**Band gap of ZnTe (wurtzite) as a function of strain along [0001] under uniaxial stress**

The aim was to find the strain along [0001] under uniaxial stress for which the band gap of ZnTe (wurtzite) equals 1.15 eV within 0.01 eV. All runs used WC in Quantum ESPRESSO 7.5. Prior to these calculations, the geometries were relaxed with PBEsol. Calculations are available only at the following settings: 0, +0.8, +1.6 and +2.4 %.

An initial calculation at 0 % yields 1.28 eV. The first run used the extreme setting and returned a value that was too high. This left settings on a single side of it, of which +1.6 % was tried next. The result was 1.17 eV. The value approached the target but did not reach it. A run further along, at +2.4 %, gives 1.11 eV. The search ends without a setting that meets the tolerance. The target of 1.15 eV falls between the results obtained at +1.6 % and +2.4 %, which are adjacent among the available settings. The nearest value, 1.17 eV, belongs to +1.6 %. A straight line between the two results would reach the target at about +1.87 %.

The complete set of runs is given in the following table, ordered as they were performed.

```
strain (%)  band gap (eV)
0                    1.28
1.6                  1.17
2.4                  1.11
```